# Which of the crystals that contain magnesium has the desired minimum direct gap?

We search among 11 crystals that contain magnesium for one whose minimum direct gap equals 1.097 eV to within 0.100 eV. Each candidate is calculated in turn, using LDA in ABINIT 10.8.3. The structures used here were not relaxed with the same method but had been relaxed beforehand with r2SCAN.

For each candidate, the mean atomic mass is known in advance, as shown in the following table.

| candidate | mean atomic mass (u) |
|---|---|
| Mg3SeS2 (P3m1) | 36.0 |
| MgZnO2 (P-4m2) | 30.4 |
| MgO (rock salt) | 20.2 |
| Mg4SiGeO8 (F-43m) | 23.3 |
| Mg2TeSe (R-3m) | 63.8 |
| Mg4TiSiO8 (F-43m) | 21.5 |
| MgGeO2 (R-3m) | 32.2 |
| MgSiAsP (I2_12_12_1) | 39.6 |
| MgGeN2 (R-3m) | 31.2 |
| Mg3ZnO4 (P-43m) | 25.3 |
| Mg4HfSiO8 (F-43m) | 30.8 |

The choice of candidates is guided by what earlier results show for crystals that contain magnesium, namely that those with a higher mean atomic mass mostly have a smaller minimum direct gap. Our first calculation is for MgGeN2, and it returns a minimum direct gap of 2.764 eV. Since the value lies above the target, we turn to a crystal with a higher mean atomic mass, namely MgSiAsP with 39.6 u, and obtain 1.163 eV. Because this result meets the target of 1.097 eV within the tolerance, this crystal is the one the search was after.